Calculations with PBEsol in VASP 6.6.1 locate the biaxial strain in the (100) plane that brings the maximum zone-centre phonon frequency without LO shift of TlCl (Cmcm) to 113.90 cm⁻¹, within 0.40 cm⁻¹. The computed data cover only the settings -0.5, 0, +0.5 and +1 %.

Initially, at 0 %, the value is 110.91 cm⁻¹. This is too low, and the direction is not yet known, so a second run is made at +1 %, giving 105.17 cm⁻¹. A linear estimate places the target at about -0.52 %. The run at the nearest setting, -0.5 %, yields 113.86 cm⁻¹. The result matches the target of 113.90 cm⁻¹ within the tolerance, so the search ends after three runs.